For 12 crystals that contain aluminium, the question is which one has a net spin moment per atom of 0.985 μB, give or take 0.040 μB. The net spin moment per atom of each candidate is calculated in turn with r2SCAN in VASP. For the crystal structures, a prior relaxation with PBEsol was used. For each candidate, the density of states near the Fermi level is already known from earlier calculations:

| candidate | DOS within 0.2 eV of the Fermi level (states/eV per atom) |
|---|---|
| MnAlGe (P4/nmm) | 0.3 |
| AlCoCu (Imma) | 0.4 |
| YMnAl (P4/nmm) | 0.5 |
| VAlO3 (R32) | 0.5 |
| AlCoAu (P3m1) | 0.4 |
| EuAl2Si2 (P-3m1) | 0.9 |
| Al2Co5Cu (P3m1) | 0.7 |
| AlCoAg (P3m1) | 0.3 |
| AlCoO3 (cubic perovskite) | 0.3 |
| GdMn2AlAs (I4mm) | 0.6 |
| AlCo4Ge3 (R3) | 0.3 |
| V2AlGaO6 (R3) | 0.1 |

Earlier results for crystals that contain aluminium show that those with a higher density of states near the Fermi level mostly have a larger net spin moment per atom. This guides the choice of candidates.

First in line is VAlO3, with a net spin moment per atom of 0.400 μB. Since the value is below the target, a candidate with a higher density of states near the Fermi level is chosen: Al2Co5Cu, at 0.7 states/eV per atom. Its result is 0.980 μB. This crystal is the one that was looked for, found after two runs.